# Search among crystals of space group I4mm for a target density of states near the Fermi level

Among 8 crystals of space group I4mm, a crystal with a density of states near the Fermi level of 0.311 states/eV per atom, within 0.003 states/eV per atom, is sought. Each density of states near the Fermi level comes from an r2SCAN+rVV10 calculation in the unnamed code, done one candidate after another.

Each candidate's mean nearest-neighbour distance, known from earlier calculations, is given in the following table.

\begin{tabular}{lr}
\hline
candidate & mean nearest-neighbour distance (Å) \\
\hline
TiPbTeO2 & 2.3128 \\
SrIrGe3 & 2.6001 \\
SrRhGe3 & 2.6030 \\
TaWMo & 2.7397 \\
SrPdGe3 & 2.6634 \\
SrNiGe3 & 2.5352 \\
SnPbTeO2 & 2.4172 \\
ThCoSi3 & 2.4206 \\
\hline
\end{tabular}

Among crystals of space group I4mm, a larger mean nearest-neighbour distance has mostly gone with a higher density of states near the Fermi level in earlier results. The search uses this as a guide. SrIrGe3 is the first candidate. Its density of states near the Fermi level is 0.327 states/eV per atom. SrNiGe3 follows, as its mean nearest-neighbour distance of 2.5352 Å is smaller and the last result was too high. The result is 0.319 states/eV per atom. From a linear estimate through the last two results, the target lies near a mean nearest-neighbour distance of 2.4703 Å. The closest remaining candidate is ThCoSi3, at 2.4206 Å, giving 0.313 states/eV per atom. Here the result falls within the tolerance, identifying this crystal as the one looked for.